# Which pressure gives CoPtO2 (R-3m) the wanted basal-plane product of resistivity and mean free path?

Here I looked for the pressure that gives CoPtO2 (R-3m) a basal-plane product of resistivity and mean free path of 14.52 ×10⁻¹⁶ Ω m², allowing a deviation of 0.02 ×10⁻¹⁶ Ω m². All runs used PBEsol in the unnamed plane-wave code. Keep in mind that we can only run the calculations at 0, 1.5, 3 and 4.5 GPa, so the answer has to be one of those settings.

The first run, at 0 GPa, gives 14.59 ×10⁻¹⁶ Ω m².

Starting at an extreme setting has a useful consequence here: the value was too high, so every remaining candidate lies on the same side. The next run used 1.5 GPa and returned 14.53 ×10⁻¹⁶ Ω m².

That is close enough to 14.52 ×10⁻¹⁶ Ω m², so no further runs were needed.